At which thickness of a film with (11-20) faces does AlP (wurtzite) have a mean nearest-neighbour distance of 2.349 Å, to within 0.003 Å? We address this with PBE calculations in VASP. Runs were possible only at the settings 3.9, 7.8, 11.7 and 15.5 Å.

We begin at 7.8 Å. The result is 2.336 Å.

This is too low. One run does not show which direction to go, so a second run is made at 15.5 Å. It gives 2.357 Å.

Since the target falls between the values at 7.8 Å and 15.5 Å, we run at 11.7 Å. This gives 2.349 Å.

The tolerance is met, and the search stops after three runs.

All runs are collected in the following table. They appear in the order in which they were carried out.

| thickness (Å) | mean nearest-neighbour distance (Å) |
|---|---|
| 7.8 | 2.336 |
| 15.5 | 2.357 |
| 11.7 | 2.349 |